For ZrHf4N5 (R-3m), we searched for the pressure that brings the lattice parameter c to 39.020 Å, allowing a deviation of 0.020 Å, using rev-vdW-DF2 as implemented in CP2K 2026.2. Runs are available at 0, 3, 6 and 9 GPa and at no other settings.

Our first calculation was done at 6 GPa. It yields 38.877 Å. The value so far is too low. Since pressure usually shortens the lattice parameters, the next run moved to 3 GPa, which gave 39.013 Å. The result falls within the tolerance, so this setting is the one we keep.